At which pressure does the mean nearest-neighbour distance of AlIn2Cu3O6 (C2/m) hit 1.892 Å, within 0.002 Å? We find out by running AM05 calculations in SIESTA 5.4.2. Keep in mind that the calculations can only be done at 0, 3, 6 and 12 GPa.

First up is 0 GPa, giving 1.903 Å. So far the result is too high. We know that pressure usually brings the atoms closer together, so that points to 3 GPa as the next setting. It gives 1.893 Å. The search ends here, since this is within the tolerance. Total: two runs.